## Selection of a crystal with a given minimum direct gap from films that contain aluminium

This page records a search among 10 films that contain aluminium for a minimum direct gap of 4.249 eV, within 0.100 eV. Each candidate is calculated in turn with PBE in VASP 6.6.1.

From earlier calculations, the following values of mean nearest-neighbour distance are available for the candidates:

| candidate | crystal structure | film | mean nearest-neighbour distance (Å) |
|---|---|---|---|
| AlGa3O6(100) | – | 12 Å, Al at the surface | 1.8763 |
| Al2Ga2PN3(110) | Fmm2 | 4.8 Å | 1.8772 |
| Al2O3(110) | C2/m | 8.6 Å | 1.7711 |
| Al3Ga2InSb6(10-10) | P31m | 13.3 Å | 2.6896 |
| AlPO4(001) | P2_1 | 13.5 Å | 1.5748 |
| Al2GaSb2As(100) | Imm2 | 10.7 Å | 2.5455 |
| AlGa4P5(100) | Imm2 | 5.8 Å | 2.3592 |
| AlGaInAs3(010) | Cm | 8.3 Å | 2.5009 |
| Al4As3P(010) | Cm | 8.0 Å | 2.4077 |
| AlGaCu2O4(010) | C2/m | 4.4 Å | 1.8407 |

Among films that contain aluminium, a larger mean nearest-neighbour distance has mostly been found together with a smaller minimum direct gap in earlier results. The choice of the next candidate was guided by this.

1. The first candidate is AlGa3O6(100), for which 2.325 eV is obtained.
2. Too low a value is found, so the search moves to a smaller mean nearest-neighbour distance. For AlPO4(001), with 1.5748 Å, 4.482 eV is obtained.
3. With the result above the target, Al2O3(110) is calculated next, as its mean nearest-neighbour distance of 1.7711 Å is larger. This yields 3.249 eV.

Search outcome: no match. According to the guiding rule and the values computed so far, the wanted crystal should have a mean nearest-neighbour distance in the range 1.5748 Å to 1.7711 Å. No candidate left untested falls within this range. The closest value, 4.482 eV, was given by AlPO4(001).